This section identifies which of 14 crystals that contain titanium reaches a density of states near the Fermi level of 0.30 states/eV per atom to within 0.04 states/eV per atom. Each candidate is calculated in turn with PBEsol in Elk. Below, each candidate is listed with its known mean atomic mass.

\begin{tabular}{lrr}
\hline
candidate & structure & mean atomic mass (u) \\
\hline
Hf3TiN4 & Pm-3m & 79.9 \\
HfTiNbWN4 & P2/m & 69.9 \\
TiZn2 & cubic Laves & 59.5 \\
Ti2VW2N5 & I4mm & 58.4 \\
TiCu & P4/mmm & 55.7 \\
Ti2SnC & P6\_3/mmc & 56.6 \\
TiTaMo2 & P4/mmm & 105.2 \\
Ti3AlC & Pm-3m & 36.5 \\
HfTiSi2 & Cmmm & 70.6 \\
TiTa & Cmmm & 114.4 \\
ZrTi3N4 & Pm-3m & 36.4 \\
Ti4C3N & Pm-3m & 30.2 \\
ZrTi3Si4 & Pm & 43.4 \\
TiB2 & P6/mmm & 23.2 \\
\hline
\end{tabular}

For crystals that contain titanium, earlier results indicate that the density of states near the Fermi level is mostly higher where the mean atomic mass is higher. This trend guides the search. As the first candidate, Ti2SnC has a density of states near the Fermi level of 0.44 states/eV per atom. Since the result exceeds the target, the next candidate has a lower mean atomic mass. This is ZrTi3Si4 (43.4 u), which gives 0.30 states/eV per atom. It is the crystal that was looked for, and the search ends here.